Here is our question. At which strain along [100] under uniaxial stress does the minimum direct gap of Sr2TiSnO6 (I4/m) reach 3.17 eV, within 0.01 eV? We answer it with RPBE calculations in VASP. Before these calculations, the structures were relaxed. The method used for that step was PBEsol. Only the following settings can be chosen for a run: -1.6, -0.8, 0, +0.8 and +1.6 %.

Let us start with 0 %. The result is 3.12 eV. This value is too low. One run does not tell us which way to go. So we make a second run at +1.6 %, which gives 3.07 eV. A straight line through the two latest points crosses the target at roughly −1.60 %. So we go to −1.6 %, the nearest setting. This gives 3.17 eV. This result is within the tolerance. No more runs are needed.

Here are all the runs from this text, one per row, in the order they were made.

| strain (%) | minimum direct gap (eV) |
|---|---|
| 0 | 3.12 |
| 1.6 | 3.07 |
| −1.6 | 3.17 |